The density of 11 crystals that contain nickel is to be calculated with SevenNet-l3i5 in SevenNet 0.13.0, one candidate at a time, until one meets 9.2 g/cm³ within 0.3 g/cm³.

The mean atomic mass is already known for every candidate and is listed in the table below.

| candidate | structure | mean atomic mass (u) |
|---|---|---|
| Mn2Ni3Pd3N2 | P4mm | 63.32 |
| YNiRh4 | Cmmm | 93.21 |
| Ni2Pt3Ir5 | Cm | 166.37 |
| Ni3PtSi2Sn2 | Pm | 83.09 |
| NiPd3Ir2Si3 | Pm | 94.07 |
| CoNi2AuSi4 | Pm | 60.70 |
| CoNiB | Ima2 | 42.81 |
| Ni2CuGe2 | Pmma | 65.24 |
| NiBi | NiAs type | 133.84 |
| Ni3Pd | P6_3/mmc | 70.62 |
| NiPt2Sn | P4/mmm | 141.89 |

The choice of candidates was guided by earlier results for crystals that contain nickel, in which a higher mean atomic mass mostly came with a higher density.

Starting with CoNiB, the calculated density is 8.2 g/cm³. This is too low, so a crystal with a higher mean atomic mass comes next: CoNi2AuSi4, whose mean atomic mass is 60.70 u. It gives 7.6 g/cm³. Against the rule of thumb, the step to CoNi2AuSi4 moved the result away from the target. The mean atomic mass is therefore not all that matters, and we carry on. With the result too low, the search moves to Ni3PtSi2Sn2, whose mean atomic mass of 83.09 u is higher, and obtains 9.1 g/cm³. The search thus ends with this crystal as the one that was sought.